## Screening crystals of three elements for a given effective electron mass

Which of 8 crystals of three elements has an effective electron mass of 0.81 mₑ, within 0.01 mₑ? To answer this, candidates are calculated one after another using rev-vdW-DF2 in VASP 6.6.1. The candidates and their band gap, as obtained in earlier calculations, are tabulated below.

| candidate | band gap (eV) |
|---|---|
| BePbF4 (Pnma) | 5.2 |
| GeSn3O4 (P2_1) | 1.5 |
| MgSn5O6 (P4mm) | 0.7 |
| Be2IBr3 (Cm) | 4.7 |
| ScInN2 (R-3m) | 1.9 |
| H2SO4 (P2_12_12_1) | 6.0 |
| Ga6Se5S (Cm) | 0.8 |
| H2SeO4 (P2_12_12_1) | 3.2 |

The choice is guided by earlier results for crystals of three elements, in which a larger band gap usually accompanies a larger effective electron mass. Starting with GeSn3O4 gives an effective electron mass of 0.39 mₑ. Since the result is below the target, BePbF4 is chosen next for its larger band gap of 5.2 eV. Its result is 0.81 mₑ. With this the search is complete after two runs: this is the crystal required.